Finding a crystal with a chosen electron affinity among films that contain copper

PBE calculations in GPAW, one candidate at a time, are used to find which of 13 films that contain copper has an electron affinity of 2.7 eV to within 0.1 eV. The calculations used structures previously relaxed with PBEsol.

Known band gaps of the candidates, from earlier calculations:

| candidate | crystal structure | film | band gap (eV) |
|---|---|---|---|
| GaCuSeS(010) | Cc | 11.5 Å | 1.17 |
| CaAlCuSb2(11-20) | P3m1 | 4.4 Å | 1.27 |
| GaCuSe2(110) | I-42d | 9.8 Å | 1.10 |
| Cu2BrCl(010) | Pmc2_1 | 19.9 Å | 0.87 |
| In2CuPS2(100) | I-4m2 | 4.0 Å | 0.85 |
| CuCl(110) | zinc blende | 9.4 Å | 1.06 |
| AlCuSe2(110) | I-42d | 7.9 Å | 1.37 |
| Li3Cu2I5(001) | – | 15 Å, Cu at the surface | 0.43 |
| InCuSe2(110) | I-42d | 4.1 Å | 1.41 |
| GaCu2BS4(100) | I-4 | 12.7 Å | 1.21 |
| ScCuS2(11-20) | P3m1 | 7.4 Å | 1.41 |
| LiCuBr2(100) | Pmn2_1 | 4.0 Å | 2.55 |
| AlCuTe2(110) | I-42d | 6.4 Å | 0.22 |

Earlier results for films that contain copper show that those with a larger band gap mostly have a smaller electron affinity. This guides the choice of the next candidate. First candidate: GaCuSeS(010), electron affinity 4.0 eV. To bring the value down, LiCuBr2(100) is chosen for its larger band gap (2.55 eV). Result: 2.7 eV. This crystal is the one that was looked for, and the search ends.